At which biaxial strain in the (001) plane does the minimum direct gap of Ta2O5 (C2/c) reach 5.807 eV, within 0.005 eV? Runs with HISS in the unnamed code answer this. The structures used here had earlier been relaxed with r2SCAN. The choice is limited to -1.5, -1, -0.5 and 0 %, since calculations are possible at these settings and at no others.

A first run at -1 % yields 5.859 eV. That is too high, and one run does not show which way to go, so a second run follows at 0 %. It gives 5.761 eV. The last two runs, joined by a straight line, point to about -0.47 %. At -0.5 %, the nearest available setting, the result is 5.806 eV. That result is within the tolerance, and the search stops after three runs.